For LuTaO4 (P2/c), the strain along [100] under uniaxial stress that gives a uniaxial stress of 1.226 GPa, within 0.200 GPa, is sought with PBE calculations in VASP. Available settings for runs: -1.5, -0.75, +0.75 and +1.5 %, and none in between.

The first run, at -0.75 %, gives -1.133 GPa.

The current value is too low. As more stretching needs more tensile stress, the search steps to +1.5 % and obtains 2.475 GPa.

A linear estimate from the last two runs puts the target near +0.72 %. The closest setting, +0.75 %, yields 1.211 GPa.

That is close enough to 1.226 GPa, within tolerance, so no further run is made.